### Finding the biaxial strain in the (0001) plane that gives AlInSbN (R3m) a chosen in-plane stress

Our target is an in-plane stress of -2.290 GPa for AlInSbN (R3m), within 0.200 GPa. We vary the biaxial strain in the (0001) plane and calculate each setting with LDA in VASP. Runs are available at -2, -1, +1 and +2 % and at no other setting, so the answer must be one of these.

At +1 %, our first run yields 1.218 GPa.

So far the result is too high. We know that more stretching needs more tensile stress. This points us to -2 %, and the run there gives -2.308 GPa.

This is within the tolerance, so the search stops here.

Interpolating between the runs, we would reach exactly -2.290 GPa at about -1.98 %.